Using r2SCAN+D3(BJ) in GPAW, candidates from 12 crystals that contain gallium are calculated one after another to find a band gap of 0.76 eV, within 0.03 eV. Relaxation of the crystal structures had been done beforehand with PBE.

For every candidate, the known mean atomic mass is given in the following table.

```
candidate	mean atomic mass (u)
AlGaIn2As4 (Pm)	78.25
Ga5InAs6 (Cm)	76.08
GaIn2AsP2 (Imm2)	72.71
GaBSbAs (Pmm2)	69.30
Al3Ga3Sb3AsP2 (P31m)	66.02
AlGa3As2P2 (Fmm2)	55.99
GaInBi2 (P-4m2)	150.63
AlGa3In4N8 (Pm)	50.47
AlGaIn2S6 (P-6m2)	51.87
LaGa2 (P6/mmm)	92.79
GaInN2 (Pmn2_1)	53.14
AlGaIn2Se6 (P-6m2)	80.02
```

Guiding the choice is a trend seen in earlier results for crystals that contain gallium, where a higher mean atomic mass mostly goes with a smaller band gap.

Starting with LaGa2, the calculation gives 0.00 eV. The value lies below the target, so the search turns to a lower mean atomic mass and takes AlGaIn2S6, at 51.87 u. This gives 0.58 eV. Since the result is below the target, the next candidate has a lower mean atomic mass. The choice is AlGa3In4N8 (50.47 u), which gives 0.74 eV. Thus the crystal being looked for is found after three runs.